The question is at which share of Te replaced by Bi the distance to the site's neighbours of InCuTe2 (I-42d) reaches 2.753 Å, within 0.003 Å. I answered it with PET-OMat-S+D3(BJ) calculations in UPET. Calculations can only be done at 0, 5, 12.5 and 25 %.

I started at 25 %, which gives 2.766 Å. The opening run was at the limit of the settings and gave too high a value. All other settings are therefore on the same side, and 12.5 % came next. It returned 2.753 Å. That meets the target within the tolerance, and the search ends there.